**GeC7 (P-43m): setting strain normal to the plane by biaxial strain in the (001) plane**

Goal: find the biaxial strain in the (001) plane at which the strain normal to the plane of GeC7 (P-43m) reaches -0.44 %, within 0.04 %. Calculations with PET-MAD-S 1.6+D3(BJ) in UPET. Runs are possible only at -1, -0.5, +0.5 and +1 %.

First run at -1 % gives 0.41 %. As a crystal that is stretched in a plane usually gets thinner across it, a value that is too high calls for a step toward -0.5 %. That run gives 0.20 %. Drawing a line through the last two results gives about +1.02 %. At +1 % the result is -0.44 %. That meets the target of -0.44 % within tolerance. Search closed after three runs.

Below is each run from this entry, listed in the order it was made.

| strain (%) | normal strain (%) |
|---|---|
| -1 | 0.41 |
| -0.5 | 0.20 |
| 1 | -0.44 |